Among 9 phosphorus-doped crystals that contain arsenic, the search looks for one with a substitution energy of -0.502 eV, within 0.020 eV. Each candidate is calculated separately with PBEsol in VASP. Values of the distance to the site's neighbours, known from earlier calculations, are available for every candidate:

```
candidate	crystal structure	defect	mean distance to neighbours (Å)
Al2Ga3As5	Cm	P-doped, cell of 30 atoms	2.381
GaInAs2	R3m	P-doped, cell of 28 atoms	2.485
SrMn2As2	P-3m1	P-doped, cell of 30 atoms	2.288
FeNiAs4	R-3m	P-doped, cell of 24 atoms	2.391
AlIn2As3	I-4m2	P-doped, cell of 30 atoms	2.484
Al2Ga2SbAs3	C2	P-doped, cell of 32 atoms	2.383
AlInSbAs	R3m	P-doped, cell of 28 atoms	2.510
BaRh2As2	I4/mmm	P-doped, cell of 25 atoms	2.312
GaIn2Sb2As	Pmn2_1	P-doped, cell of 24 atoms	2.542
```

Earlier results for phosphorus-doped crystals that contain arsenic show that those with a larger distance to the site's neighbours mostly have a higher substitution energy. The search uses this to choose the next candidate.

The search starts with P-doped AlInSbAs, which gives 0.049 eV.

To lower the result, the search moves to a smaller distance to the site's neighbours, choosing P-doped BaRh2As2 (2.312 Å). Its result is -0.496 eV.

The result is close enough to the target, and the search stops at this crystal.